The question is which of 9 crystals that contain germanium has an effective electron mass of 0.36 mₑ, within 0.02 mₑ. The effective electron mass is calculated with LDA in GPAW, one candidate at a time. All calculations start from structures already relaxed with r2SCAN+rVV10.

Based on earlier calculations, the candidates have the following minimum direct gap:

```
candidate,minimum direct gap (eV)
GeSnBi4Te8 (C2/m),0.54
GeICl (Pnma),2.34
GeBi3SbTe7 (P3m1),0.41
Ge3SnO6 (R3),3.14
Ge4TeSe2S (Pm),0.79
GeSnS4 (P-3m1),0.94
MgZrGe2O5 (P3m1),1.17
Sc2Ge2S5 (P-3m1),0.86
Ge3SnTeSe3 (Pm),0.57
```

Among crystals that contain germanium, a larger minimum direct gap mostly goes with a larger effective electron mass, at least in earlier results. That is a useful guide here.

First up is GeBi3SbTe7, which gives 0.11 mₑ. The value falls short, so the choice falls on MgZrGe2O5, which has a larger minimum direct gap of 1.17 eV. It gives 0.70 mₑ. A straight line through the last two results puts the target at a minimum direct gap of about 0.73 eV. Of those left, Ge4TeSe2S comes nearest (0.79 eV), and it gives 0.33 mₑ. Drawing a straight line through the last two points, the target sits near a minimum direct gap of 0.82 eV. The closest remaining candidate is Sc2Ge2S5 at 0.86 eV, which gives 0.35 mₑ. This crystal matches 0.36 mₑ within tolerance, which ends the search.